Target effective hole mass among crystals of four elements

This record asks which of 9 crystals of four elements has an effective hole mass of 1.76 mₑ, to within 0.05 mₑ. The effective hole mass is calculated for one candidate at a time with PBE in VASP. Before these calculations, all geometries had been optimised using r2SCAN.

Earlier calculations give the following values of band gap for the candidates:

```
candidate	structure	band gap (eV)
La3Y3Nb2O14	C2	2.940
Zn2Pb3Te4Se	C2/m	0.372
LaB2BrO4	P-1	3.410
CsInMoS4	F-43m	0.996
Ba3Hf2TiO9	P-3m1	2.632
YScInN3	I4mm	0.664
BaSr2Hf3O9	P-3m1	3.725
Li5PS4Cl2	Amm2	2.800
Zr2TiPb3O9	Pm	2.572
```

For crystals of four elements, earlier results link a larger band gap to a larger effective hole mass in most cases, so candidates were chosen with this in mind.

The first candidate is CsInMoS4, with an effective hole mass of 0.95 mₑ. To bring the value up, a candidate with a larger band gap is needed. La3Y3Nb2O14, whose band gap is 2.940 eV, gives 1.76 mₑ. This crystal meets the target within the tolerance, and the search finished after two runs.